Among 10 point defects in crystals that contain antimony, the search is for a crystal with a change in volume per atom of -4.682 %, within 0.200 %, and the candidates are taken one by one and calculated with rev-vdW-DF2 using Quantum ESPRESSO. Earlier calculations have already provided the distance to the site's neighbours for every candidate, and these values are collected below.

```json
[
  {"candidate": "GeSb2Se4", "crystal structure": "R3m", "defect": "25% I", "mean distance to neighbours (Å)": 3.4359},
  {"candidate": "SnBiSbSe4", "crystal structure": "R3m", "defect": "As-doped, cell of 28 atoms", "mean distance to neighbours (Å)": 2.9786},
  {"candidate": "GeBiSbS4", "crystal structure": "R3m", "defect": "Pb-doped, cell of 28 atoms", "mean distance to neighbours (Å)": 2.9174},
  {"candidate": "GeBi3SbTe7", "crystal structure": "P3m1", "defect": "14.3% As", "mean distance to neighbours (Å)": 2.8729},
  {"candidate": "GeSb2S4", "crystal structure": "R3m", "defect": "Pb-doped, cell of 28 atoms", "mean distance to neighbours (Å)": 2.8998},
  {"candidate": "GeSb2Te2S2", "crystal structure": "R3m", "defect": "Pb-doped, cell of 28 atoms", "mean distance to neighbours (Å)": 3.0457},
  {"candidate": "BiSb3Te5Se", "crystal structure": "R3m", "defect": "Cd-doped, cell of 30 atoms", "mean distance to neighbours (Å)": 3.0662},
  {"candidate": "GaGe2SbTe5", "crystal structure": "P3m1", "defect": "20% As", "mean distance to neighbours (Å)": 2.5427},
  {"candidate": "SbSeI", "crystal structure": "P2_1/c", "defect": "Br-doped, cell of 36 atoms", "mean distance to neighbours (Å)": 2.9967},
  {"candidate": "GeSb4Te7", "crystal structure": "P-3m1", "defect": "Bi-doped, cell of 36 atoms", "mean distance to neighbours (Å)": 3.0803}
]
```

Among point defects in crystals that contain antimony, a larger distance to the site's neighbours has mostly gone together with a larger change in volume per atom in earlier results, which provides a guide for the search.

The search opens with As-doped SnBiSbSe4, for which the change in volume per atom comes to -1.737 %. Since this is too high, a crystal with a smaller distance to the site's neighbours is taken next: Pb-doped GeSb2S4, with a distance to the site's neighbours of 2.8998 Å, which gives -0.162 %. With Pb-doped GeSb2S4, the result moves away from the target rather than towards it, indicating that the distance to the site's neighbours is not the whole story. The search continues with the remaining candidates. With the value too high, the next choice is GaGe2SbTe5 with 20% As, which has a smaller distance to the site's neighbours of 2.5427 Å and gives -4.811 %. This is accordingly the crystal that the search set out to find.